## Which of the crystals of four elements has the wanted mean nearest-neighbour distance

The question is which of 12 crystals of four elements has a mean nearest-neighbour distance of 2.187 Å, within 0.040 Å. We calculate the mean nearest-neighbour distance one candidate at a time, with MACE-MPA-0 in MACE 0.3.16.

The table below lists the known mean atomic mass of each candidate.

<table>
<tr><th>candidate</th><th>structure</th><th>mean atomic mass (u)</th></tr>
<tr><td>La2TaPO8</td><td>Cm</td><td>51</td></tr>
<tr><td>Zr3Hf4TiO4</td><td>Cm</td><td>92</td></tr>
<tr><td>La2AlGaO6</td><td>P4/mmm</td><td>47</td></tr>
<tr><td>Fe2CoNi4Pt</td><td>Pmm2</td><td>75</td></tr>
<tr><td>Na4BiSb3Se8</td><td>R-3m</td><td>81</td></tr>
<tr><td>Ta2Sn2Pb4O13</td><td>Imm2</td><td>78</td></tr>
<tr><td>TiPtSiP</td><td>P4/nmm</td><td>76</td></tr>
<tr><td>Cd2AgCCl</td><td>P4/mmm</td><td>76</td></tr>
<tr><td>ZrTaNb2N4</td><td>Cm</td><td>64</td></tr>
<tr><td>CsKNa2Au4</td><td>Pmmm</td><td>126</td></tr>
<tr><td>FeNiPdPt</td><td>P2/m</td><td>104</td></tr>
<tr><td>NiCu2SnS4</td><td>I-42m</td><td>54</td></tr>
</table>

We are guided by earlier results for crystals of four elements, in which those with a higher mean atomic mass mostly show a larger mean nearest-neighbour distance.

1. The first candidate is Cd2AgCCl, and its mean nearest-neighbour distance comes out as 2.459 Å.
2. The result exceeds the target. Next comes ZrTaNb2N4, with a lower mean atomic mass of 64 u, and it gives 2.211 Å.

That matches the target of 2.187 Å, so this crystal is the one sought.